### Tuning the volume per atom of Ga7Sb3P4 (Cm) by biaxial strain in the (001) plane

Target: volume per atom of Ga7Sb3P4 (Cm) equal to 23.58 Å³, tolerance 0.05 Å³. Variable: biaxial strain in the (001) plane. Method: PET-MAD-S 1.6. Program: UPET. Runs are available only at the following settings: -1.5, -0.75, 0, +0.75 and +1.5 %.

At −0.75 %, the calculated value is 23.37 Å³.

The current result is too low. It is known that stretching a crystal usually gives it more volume. Accordingly, 0 % is chosen next. Result: 23.59 Å³. This meets the target: at 0 % the value is 23.59 Å³. The search used two runs.